The task: find the share of Pb replaced by Zn at which PbS (rock salt) has a density of 6.761 g/cm³, give or take 0.100 g/cm³. Each trial is a SevenNet-l3i5 calculation run in SevenNet 0.13.0. Only the settings 0, 25, 50, 75 and 100 % are open to us, so we work with these.

Run one is at 100 % and yields 4.828 g/cm³.

We began at one end of the range and got a value below the target. The search can only continue in one direction now. Trying 75 % gives 5.636 g/cm³.

A straight line through the last two runs reaches the target at about 40 %. The nearest available setting is 50 %, and it gives 6.256 g/cm³.

Using a linear estimate through the last two points gives about 30 %. The nearest setting is 25 %, and there the value is 6.784 g/cm³.

That is close enough to the target of 6.761 g/cm³, and we can stop.